The aim here is to find the pressure at which Ti2AlAuO6 (P4/mmm) attains a density of 6.28 g/cm³, to within 0.02 g/cm³. The density is computed with r2SCAN in the unnamed plane-wave code. It should be kept in mind that the calculations were restricted to 0, 3, 6, 9 and 12 GPa.

The search opens with a run at 3 GPa, which gives 6.38 g/cm³.

The current value is too high, and the physics offers a clear guide here: pressure raises the density. Following this, the search turns to 0 GPa, where the value is 6.28 g/cm³.

With the result now inside the tolerance, the search ends. It required two runs in all.